### Searching crystals that contain chlorine for a given minimum direct gap

Candidates: 11 crystals that contain chlorine. Target minimum direct gap: 7.3 eV, within 0.1 eV. Method: PBE0 in VASP 6.6.1, one candidate at a time. The structures were relaxed beforehand with PBEsol. For every candidate, the mean atomic mass is already known:

<table>
<tr><th>candidate</th><th>mean atomic mass (u)</th></tr>
<tr><td>LaClO (P4/nmm)</td><td>63.45</td></tr>
<tr><td>CsRbYTlCl6 (F-43m)</td><td>72.44</td></tr>
<tr><td>CsRbScTlCl6 (F-43m)</td><td>68.04</td></tr>
<tr><td>PbClF (P4/nmm)</td><td>87.22</td></tr>
<tr><td>CsRbTlSbCl6 (F-43m)</td><td>75.72</td></tr>
<tr><td>Li6CdCl8 (Fm-3m)</td><td>29.18</td></tr>
<tr><td>CaCl2 (Pnnm)</td><td>36.99</td></tr>
<tr><td>YClO (P4/nmm)</td><td>46.79</td></tr>
<tr><td>Cs2AlAgCl6 (Fm-3m)</td><td>61.34</td></tr>
<tr><td>Li5BrCl4 (R-3m)</td><td>25.64</td></tr>
<tr><td>K2SnCl6 (Fm-3m)</td><td>45.51</td></tr>
</table>

Earlier results for crystals that contain chlorine show a trend. Those with a higher mean atomic mass mostly have a smaller minimum direct gap. This guides the choice.

1. PbClF is calculated first. It gives 5.4 eV.
2. Too low. Cs2AlAgCl6, with a lower mean atomic mass of 61.34 u, comes next. It yields 4.4 eV.
3. The result for Cs2AlAgCl6 moved away from the target. This goes against the rule of thumb. The mean atomic mass alone does not decide the outcome. Since the value falls short of the target, the next candidate should have a lower mean atomic mass. The calculation for Li5BrCl4, whose mean atomic mass is 25.64 u, gives 7.2 eV.

Li5BrCl4 gives 7.2 eV. This meets the target, after three runs.